# Selecting from crystals of space group I-42d by band gap

The goal is a band gap of 0.599 eV, within 0.100 eV. We test 11 crystals of space group I-42d one by one, using WC in GPAW 26.7.0. For each candidate, the known mean atomic mass is given below.

```
candidate  mean atomic mass (u)
CdSiAs2                    72.6
LiGaSe2                    58.7
ZnSnAs2                    83.5
AlAgS2                     49.7
CdSnSb2                   118.7
LiAlSe2                    48.0
Al2TeC                     48.4
SiSe2                      62.0
LiInSe2                    69.9
LiBO2                      12.4
LiGaS2                     35.2
```

The choice follows a trend from earlier results for crystals of space group I-42d: where the mean atomic mass is higher, the band gap is mostly smaller.

The first candidate is LiInSe2. Its band gap comes out at 1.568 eV.

This is too high, so a crystal with a higher mean atomic mass is next: ZnSnAs2, with 83.5 u. It gives 0.000 eV.

A linear estimate from the last two results points to a mean atomic mass near 78.3 u. The closest remaining candidate is CdSiAs2 (72.6 u). Its result is 0.551 eV.

This crystal matches the target of 0.599 eV. No further candidates are needed.